# Finding the biaxial strain in the (001) plane at which VW (Cmmm) attains a chosen strain normal to the plane

The aim here is to find at which biaxial strain in the (001) plane the strain normal to the plane of VW (Cmmm) comes to 1.109 %, within 0.200 %. I answer this with PBE calculations in CP2K. Calculations can be carried out only at the following settings: -2, -1, +1 and +2 %.

The first run, at +1 %, gave −1.004 %.

It is known that a crystal that is stretched in a plane usually gets thinner across it. As my value so far was too low, I moved to −1 %, where the calculation gave 1.095 %.

This lies within the tolerance around the target of 1.109 %, so I ended the search after two runs.